Goal: a mean nearest-neighbour distance of 2.8218 Å for Na4AgCl5 (Immm), within 0.0020 Å, by tuning the strain along [010] under uniaxial stress. Calculations: PET-OMat-S in UPET 0.3.1. The settings open to me are -1.5, -1, -0.5 and 0 %, and nothing else.

Run 1 at 0 %: 2.8255 Å.

The current value is too high, and stretching a crystal usually moves its atoms apart. That points me to -1 %, which came out at 2.8065 Å.

The results at -1 % and 0 % bracket the target. I ran -0.5 % between them and got 2.8207 Å.

That matches 2.8218 Å within tolerance. Done.

I estimate by interpolation that exactly 2.8218 Å lies at about -0.385 %.